# Finding the pressure that gives LiCuPbN2 (P-4m2) a chosen density

The target is a density of 8.64 g/cm³ for LiCuPbN2 (P-4m2), within 0.04 g/cm³. The setting to vary is the pressure. Each run uses LDA in SIESTA 5.4.2. We can run the calculation at 0, 4, 8 and 12 GPa, and at no other setting.

The search begins at 0 GPa. This gives 8.08 g/cm³. The value so far is too low. We know that pressure raises the density. The next setting is therefore 4 GPa. It gives 8.37 g/cm³. A linear estimate puts the target at about 7.7 GPa. The closest setting we can use is 8 GPa. This yields 8.63 g/cm³. That lies within the tolerance. The search took three runs.